The question: which of 12 crystals of space group Cm has a Young's modulus of 62 GPa, within 8 GPa? The Young's modulus is calculated with PET-OMat-S in UPET, one candidate at a time. The following table lists the mean nearest-neighbour distance of the candidates. All values come from earlier calculations.

\begin{tabular}{lr}
\hline
candidate & mean nearest-neighbour distance (Å) \\
\hline
Ta2Nb2Sb3As4P & 2.6726 \\
TaVAl2O8 & 1.8246 \\
GaIn2N3 & 2.0568 \\
Ti4Nb4C5 & 2.1412 \\
Al2In4Sb3As3 & 2.6614 \\
Co4Ni2PtIrSi8 & 2.3032 \\
Zn2Pb3Se2S3 & 2.5134 \\
TaNbAs2 & 2.6281 \\
Si5Ge8Sn3 & 2.4655 \\
Y2Sc3InSb6 & 2.9862 \\
ZrHf2TiN4 & 2.2200 \\
Al4SbAsP2 & 2.4326 \\
\hline
\end{tabular}

Earlier results on crystals of space group Cm help here. Where the mean nearest-neighbour distance is larger, the Young's modulus is mostly lower. The next candidate is chosen on this basis. We start with Ti4Nb4C5. The result is 248 GPa. The last result is too high. So the next candidate has a larger mean nearest-neighbour distance: Al2In4Sb3As3, at 2.6614 Å. It gives 58 GPa. That crystal meets the target of 62 GPa. The search ends after two runs.